The question here is at which biaxial strain in the (001) plane the mean nearest-neighbour distance of NaLiIn4Ag2S8 (C2) reaches 2.4725 Å, within 0.0007 Å, and calculations with CHGNet 0.3.0+D3(BJ) in the chgnet package are used to answer it. The search is confined to the settings 0, +1.5, +3 and +4.5 %, since these are the only ones at which a run can be made.

The search opens with a run at 0 %, which gives 2.4670 Å. It is known that stretching a crystal usually moves its atoms apart. With the current value too low, this fixes the side on which the search must continue, and the run with +1.5 % returned 2.4675 Å. This is closer, though not yet close enough, so we continue in the same direction to +3 %, where the result is 2.4724 Å. This meets the target 2.4725 Å within the tolerance, which concludes the search after three runs.